Target: a lattice parameter c of 38.70 Å (tolerance 0.02 Å) for VMo4Si10 (I4/mmm), adjusted through the pressure. Method: PET-OMAD-S, UPET 0.3.1. The computed settings are restricted to 0, 2.5, 5 and 7.5 GPa.

The initial calculation at 0 GPa yields 38.97 Å.

The result is too high. The side of the next step is fixed by the fact that pressure usually shortens the lattice parameters, and the run at 5 GPa gave 38.71 Å.

The result agrees with the target of 38.70 Å within the tolerance, so no further runs were made.